To find a crystal among 10 crystals of space group P-3m1 with a minimum direct gap of 3.6 eV (within 0.2 eV), I calculated candidates one at a time using HSE06@PBE in GPAW. For the structures themselves, a prior relaxation with r2SCAN+rVV10 was used. Below is the mean atomic mass of each candidate, which is known in advance.

| candidate | mean atomic mass (u) |
|---|---|
| GeH | 36.82 |
| CdH2O2 | 29.28 |
| Ge2P2Te5 | 93.91 |
| Ge2Sb2S5 | 61.01 |
| Ge2Bi2Te5 | 133.47 |
| SiH | 14.55 |
| HC | 6.51 |
| Ge2Sb2Se5 | 87.07 |
| MgH2O2 | 11.66 |
| Ge2Bi2Se5 | 106.45 |

Going by earlier results for crystals of space group P-3m1, those with a higher mean atomic mass mostly have a smaller minimum direct gap. This guides which one to try.

For Ge2Sb2S5, the first candidate, the calculation gives 0.7 eV. Since the result is below the target, I picked MgH2O2, with a lower mean atomic mass of 11.66 u, and got 6.4 eV. From a linear estimate, the target should be near a mean atomic mass of 35.90 u. Among the remaining crystals, GeH (36.82 u) is closest and gives 1.7 eV. A straight line through the last two results puts the target at a mean atomic mass of about 26.65 u. Of those left, CdH2O2 comes nearest (29.28 u), and it gives 3.7 eV. This crystal matches 3.6 eV within tolerance, which ends the search.